Target density of CdZnS2 (P-4m2) and the corresponding pressure

Calculations with PBEsol in the unnamed plane-wave code were used to find the pressure at which CdZnS2 (P-4m2) attains a density of 4.708 g/cm³, within 0.010 g/cm³. Only the values 0, 1.5, 3 and 4.5 GPa can be sampled in the calculations.

The calculation at 0 GPa, the first of the series, gave 4.606 g/cm³. The result up to this point was too low. This, together with the fact that pressure raises the density, led to 3 GPa being calculated next, and 4.792 g/cm³ was obtained. A straight line through the last two runs reaches the target at about 1.6 GPa. The nearest available setting, 1.5 GPa, gave 4.702 g/cm³. The value agrees with the target of 4.708 g/cm³ within the tolerance, and the search was therefore stopped after three runs.